We look for an effective electron mass of 0.192 mₑ, within 0.006 mₑ, among 9 crystals that contain antimony, calculating one candidate at a time with PBE+D4 in CP2K 2026.2. From earlier calculations we already know the minimum direct gap for each candidate:

| candidate | structure | minimum direct gap (eV) |
|---|---|---|
| Ca3SbN | Pm-3m | 0.34 |
| Al4SbAs2P | Pmm2 | 0.79 |
| Al3SbAs2 | Cm | 0.77 |
| AlGa2SbAs2 | I-4m2 | 0.32 |
| Al3InSb2As2 | Amm2 | 0.36 |
| Al2SbAs | P3m1 | 0.34 |
| Al2SbAs | P-4m2 | 0.83 |
| AlGa2SbAs2 | Imm2 | 0.44 |
| InSbSe3 | R3m | 0.52 |

For crystals that contain antimony, earlier results suggest that the effective electron mass is mostly larger when the minimum direct gap is larger. We let this guide the search.

Starting with Al2SbAs (P3m1), we get an effective electron mass of 0.108 mₑ.

Since the value is too low, the next candidate has a larger minimum direct gap: InSbSe3 with 0.52 eV, giving 0.194 mₑ.

This is the crystal we were looking for.